Target minimum direct gap of SnO2 (rutile): determination of the biaxial strain in the (110) plane

Target: a minimum direct gap of 0.527 eV for SnO2 (rutile), within 0.050 eV, set by biaxial strain in the (110) plane. Runs use PBE in VASP 6.6.1. The choice of setting is restricted to -2.4, -1.2, 0, +1.2 and +2.4 %.

A first run at 0 % yields 0.632 eV. Since the result is too high and the direction is not yet known, a second run at +2.4 % follows, giving 0.181 eV. The target lies between the results at 0 % and +2.4 %, so the next run is at +1.2 %, between them. It gives 0.404 eV. The search ends without a match. Settings 0 % and +1.2 % are neighbours whose results bracket 0.527 eV, yet both fall outside the tolerance. Closest is 0 %, at 0.632 eV, and a straight line between the two results meets the target near +0.6 %.